The question to be answered is at which share of In replaced by Ga the volume per atom of InSb (zinc blende) reaches 30.2 Å³, within 0.3 Å³. It is answered by calculations with PBEsol in VASP. The settings at which a calculation may be performed are restricted to 0, 25, 50, 75 and 100 %.

A first run is made at 25 %, and a value of 33.1 Å³ is obtained. A value above the target is obtained, and a second point is needed to see the trend. At 0 %, the result is 34.7 Å³. From a linear estimate based on the last two results, the target should be reached near 70 %. The run is therefore made at 75 %, the closest setting available, and 30.1 Å³ is obtained. This value is accepted, as it lies within the tolerance of the target.